**Locating a prescribed Young's modulus within crystals of space group P-4m2**

Which of 10 crystals of space group P-4m2 has a Young's modulus of 40.8 GPa, within 5.0 GPa? The Young's modulus is calculated for one candidate at a time with r2SCAN in the unnamed plane-wave code. The following table gives the volume per atom of the candidates. The values come from earlier calculations.

```
candidate	volume per atom (Å³)
GaInSb2	32.0
AlGa3Sb4	29.0
Zn2SeO	16.4
GaInAs2	25.5
AgInTe2	34.0
NiCuO2	10.2
Si3Ge	20.7
GaInN2	13.4
GaInP2	22.9
MgCdTe2	34.5
```

Among crystals of space group P-4m2, a larger volume per atom has in earlier results mostly gone together with a lower Young's modulus. The search draws on this tendency. The first candidate is Zn2SeO. Its Young's modulus comes out as 91.6 GPa. This is too high, so a crystal with a larger volume per atom comes next. It is GaInAs2, with a volume per atom of 25.5 Å³, and it gives 91.3 GPa. Since the value is too high, the next candidate should have a larger volume per atom. For AgInTe2 (34.0 Å³), the result is 37.7 GPa. This value is close enough to the target of 40.8 GPa. The search among the crystals ends here.